For KTaO3 (cubic perovskite), we look for the pressure that gives a mean nearest-neighbour distance of 2.1458 Å within 0.0010 Å. Each run is a calculation with PBEsol in Quantum ESPRESSO 7.5. Only the settings 0, 2, 4 and 6 GPa can be used in the calculations.

The run at 0 GPa serves as a starting point and gives 2.1586 Å. Because the current value is too high and pressure usually brings the atoms closer together, the setting is moved accordingly. The run at 4 GPa gives 2.1452 Å. This result lies within the tolerance of the target, and the search ends here.